The aim is to find, among 11 crystals that contain barium, one with a mean nearest-neighbour distance of 2.1192 Å to within 0.0400 Å. Candidates are calculated one after another using PET-OMAD-S in UPET. Each candidate's mean atomic mass, known beforehand, is given in the following table.

```
candidate             mean atomic mass (u)
BaMgIn3 (I-4m2)                     101.22
Ba2LaNbS6 (C2/m)                     69.88
BaSrCd4As4 (C2/m)                    97.43
Ba5NaCaLiN2 (Amm2)                   78.47
Ba3In2Cl2O5 (I4/mmm)                 66.04
Ba3Zr2HfO9 (Cmmm)                    61.13
BaTiO3 (P6_3/mmc)                    46.64
BaNaP (P-62m)                        63.76
BaSi2 (P4_132)                       64.50
BaGa2 (P4/nmm)                       92.26
Ba2TiSnO6 (Pmm2)                     53.72
```

Earlier results for crystals that contain barium show that those with a higher mean atomic mass mostly have a larger mean nearest-neighbour distance, and this guides the choice. The search starts with BaGa2, whose mean nearest-neighbour distance is found to be 2.9313 Å. This is too high, so a crystal with a lower mean atomic mass comes next: Ba2TiSnO6, whose mean atomic mass is 53.72 u. It gives 2.1291 Å. That crystal meets the target of 2.1192 Å, and the search stops here.